The search covers 11 films with (11-20) faces and looks for a surface energy of 0.874 J/m², allowing 0.050 J/m². Candidates are calculated singly with r2SCAN, using VASP.

For each candidate, the mean nearest-neighbour distance is known from previous calculations. The values are as follows.

| candidate | crystal structure | film | mean nearest-neighbour distance (Å) |
|---|---|---|---|
| AlGa4P5(11-20) | R3m | 5.8 Å | 2.33 |
| Ga4CdAs4S(11-20) | R3m | 8.0 Å | 2.41 |
| ZrSiC2(11-20) | R3m | 9.9 Å | 1.93 |
| Al2InAs3(11-20) | P3m1 | 8.2 Å | 2.46 |
| CdHgSeS(11-20) | R3m | 6.4 Å | 2.53 |
| TiSiC2(11-20) | P3m1 | 4.9 Å | 1.87 |
| LiNbO3(11-20) | R3c | 10.3 Å | 1.88 |
| Cd4HgS5(11-20) | R3m | 6.2 Å | 2.49 |
| KIO3(11-20) | R3m | 9.2 Å | 2.01 |
| CuRhO2(11-20) | R-3m | 4.6 Å | 1.86 |
| LaSeF(11-20) | P6_3/mmc | 4.2 Å | 2.54 |

The choice is guided by earlier results for films with (11-20) faces, where the surface energy is mostly lower when the mean nearest-neighbour distance is larger. The search starts with CuRhO2(11-20), and the calculation gives 1.594 J/m². Since the result lies above the target, a crystal with a larger mean nearest-neighbour distance is taken next: Ga4CdAs4S(11-20), at 2.41 Å, which gives 0.638 J/m². From the last two points, a linear estimate suggests a mean nearest-neighbour distance of roughly 2.27 Å. The candidate nearest to this is AlGa4P5(11-20), with 2.33 Å, and its result is 1.000 J/m². After three runs, the workflow stops without a crystal that meets the target of 0.874 J/m². The results and the search rule both point to a mean nearest-neighbour distance between 2.33 Å and 2.41 Å, but no candidate left untried lies there. Of the crystals computed, AlGa4P5(11-20) came nearest, with 1.000 J/m².